For Si (diamond), the biaxial strain in the (001) plane that gives a maximum zone-centre phonon frequency without LO shift of 533.8 cm⁻¹, within 1.0 cm⁻¹, is sought with r2SCAN calculations in VASP. Only the settings -2.4, -1.6, -0.8 and 0 % are available for runs.

The search starts at 0 % and gets 517.9 cm⁻¹. The first run sat at the edge of the settings and fell short. Only one side is left to try. -1.6 % comes next and yields 530.7 cm⁻¹. Going further in the same direction, to -2.4 %, gives 537.3 cm⁻¹. Between the neighbouring settings -2.4 % and -1.6 % the result passes 533.8 cm⁻¹, yet neither result is within tolerance. Closest: -1.6 %, with 530.7 cm⁻¹. Interpolating linearly gives about -1.98 %.